**Finding the pressure at which PbZrO3 (cubic perovskite) reaches a given volume per atom**

Runs with PBEsol in VASP were made to find the pressure at which PbZrO3 (cubic perovskite) had a volume per atom of 14.06 Å³, within 0.03 Å³. Calculations could be carried out only at 0, 2, 4, 6 and 8 GPa.

At 0 GPa, the first run gave 14.22 Å³.

The current value was too high, and pressure lowers the volume per atom. Accordingly, 2 GPa was chosen as the next setting. Its run gave 14.06 Å³.

This met the tolerance, and no further runs were needed. In total, two runs were made.